This section finds, by rev-vdW-DF2 calculations in CP2K, the strain along [0001] under uniaxial stress at which the uniaxial stress of AuSn (NiAs type) comes within 0.100 GPa of 0.483 GPa. Calculations are available only at -1, -0.5, +0.5 and +1 %.

At -1 %, the calculation yields -1.193 GPa. The result is too low. The next setting, -0.5 %, was taken on the side indicated by the fact that more stretching needs more tensile stress. It gave -0.576 GPa. A straight line through the last two runs reaches the target at about +0.36 %. The nearest available setting is +0.5 %, which gives 0.543 GPa. This satisfies the tolerance for the target value 0.483 GPa, and the search ends after three runs.